Searching films with (110) faces that contain aluminium for a wanted work function

Among 16 films with (110) faces that contain aluminium, which one reaches a work function of 4.065 eV, within 0.030 eV? We calculate the work function with PBE in GPAW 26.7.0, candidate by candidate.

The following table lists the mean nearest-neighbour distance of the candidates. All values come from earlier calculations.

```
candidate	crystal structure	film	mean nearest-neighbour distance (Å)
VAl(110)	P4/mmm	3.8 Å	2.5977
ScAlRu2(110)	–	9 Å, Al at the surface	2.6385
Al2Fe3Ru3(110)	–	8 Å, Ru at the surface	2.5068
AlFeCo2(110)	P4/mmm	4.0 Å	2.4010
NbMn2Al(110)	Heusler	8.5 Å	2.5636
TiAlAgRu(110)	F-43m	6.6 Å	2.6296
Al3NiRu(110)	I4mm	6.5 Å	2.5020
AlRh(110)	CsCl type	4.2 Å	2.5660
LiAl(110)	Fd-3m	9.0 Å	2.7207
Li2AlPd(110)	F-43m	10.8 Å	2.5702
Al4W(110)	I4/m	9.3 Å	2.6911
AlCo(110)	CsCl type	10.1 Å	2.4450
Al2CoNi(110)	P4/mmm	4.1 Å	2.4793
NbAlRu2(110)	Heusler	6.6 Å	2.6098
AlFe3(110)	–	8 Å, Fe at the surface	2.4583
GaAlAs2(110)	P4/mmm	10.7 Å	2.5910
```

The trend holds within films with (110) faces that contain aluminium. Earlier results link a larger mean nearest-neighbour distance to a smaller work function in most cases. So the mean nearest-neighbour distance guides the choice. We start with AlCo(110). The result is 4.862 eV. Above the target, so we move to a larger mean nearest-neighbour distance. Al4W(110) (2.6911 Å) yields 4.133 eV. Drawing a straight line through the last two results gives about 2.7141 Å for the mean nearest-neighbour distance. Of those left, LiAl(110) (2.7207 Å) is nearest: 4.075 eV. This is the crystal we were looking for. Its result matches the target, 4.065 eV.